At which biaxial strain in the (0001) plane does the density of KScO2 (R-3m) reach 3.341 g/cm³, within 0.009 g/cm³? We answer this with PBE calculations in VASP 6.6.1. The search is limited to the settings -1.6, -0.8, 0, +0.8 and +1.6 %.

A first run at 0 % returns 3.424 g/cm³. The current result is too high, and stretching a crystal usually lowers its density. The next run therefore uses +1.6 % and yields 3.337 g/cm³. That is within the tolerance, which ends the search after two runs.